**Search over biaxial strain in the (0001) plane for the mean nearest-neighbour distance of Ti3GeO8 (R3m)**

Target: a mean nearest-neighbour distance of 1.7786 Å for Ti3GeO8 (R3m), within 0.0005 Å. Setting varied: biaxial strain in the (0001) plane. Method: PBEsol in VASP 6.6.1. The data set covers 0, +1.2, +2.4 and +3.6 % and no other settings.

At 0 %, the first run gives 1.7756 Å. So far the result is too low. We know that stretching a crystal usually moves its atoms apart. This points to +1.2 %, which gives 1.7788 Å. The target is met within the tolerance. The search ends after two runs.